At what strain along [0001] under uniaxial stress does the band gap of ScAlInN3 (P3m1) come to 2.15 eV (within 0.01 eV)? To find out, we ran r2SCAN calculations in GPAW. Before these calculations, all structures were relaxed with PBEsol. Only a fixed set of settings is available for runs, namely 0, +1, +2 and +3 %.

We start at +2 % and get 2.02 eV. That is too low, and from one run we cannot tell which way to go, so the second run is at 0 %. It gives 2.16 eV.

That lands within the tolerance, so we are done after two runs. For reference, interpolation between the runs gives about +0.14 % for exactly 2.15 eV.